The band gap of 14 crystals of space group C2 is calculated one candidate at a time, with PBE0 in VASP 6.6.1, until one reaches 3.19 eV within 0.20 eV. All calculations used structures relaxed earlier with r2SCAN. For all candidates the mean atomic mass is known and listed below.

```
candidate      mean atomic mass (u)
AlGa2In3Sb4P2                  88.3
GaIn3Cd2S8                     64.0
Mg2ZnCd2HgTe6                 108.8
Cd2SiGeAs2P2                   67.2
Al2GaIn5Se8                    83.1
ZnCu2SnSeS3                    60.8
YSc4Al4GaN10                   29.3
CdCu2SnSe2S2                   72.5
CdHg5Te2Se2S2                 132.7
Cd4Hg2Te4SeS                  122.7
MgZn2CdO4                      41.4
SiGeSn2O8                      38.8
Ti2SnO6                        34.5
Ga3InCd2S8                     57.5
```

The choice is guided by earlier results for crystals of space group C2: a higher mean atomic mass usually comes with a smaller band gap. For AlGa2In3Sb4P2, the first candidate, the band gap is 1.28 eV. The result lies below the target, so MgZn2CdO4 is tried next, as its mean atomic mass is lower (41.4 u). It gives 3.23 eV. Result for MgZn2CdO4: 3.23 eV. This meets the target of 3.19 eV.